### Target film height of PtSeS (single layer): scan over biaxial strain in its plane

The task was to find the biaxial strain in its plane at which the film height of PtSeS (single layer) reached 2.473 Å, within 0.009 Å. This was answered with calculations using PBEsol in VASP. Calculations were possible only at -2, -1, 0, +1 and +2 %, so the search was restricted to these settings.

At 0 %, the first calculation gave 2.519 Å.

The value was above the target. Since a single run gave no direction, we tried -2 % next, which gave 2.606 Å.

Drawing a straight line through the last two results gave about +1.1 % for the target. The run at +1 %, the nearest possible setting, gave 2.477 Å.

This was close enough to the target, and we stopped the search at that point.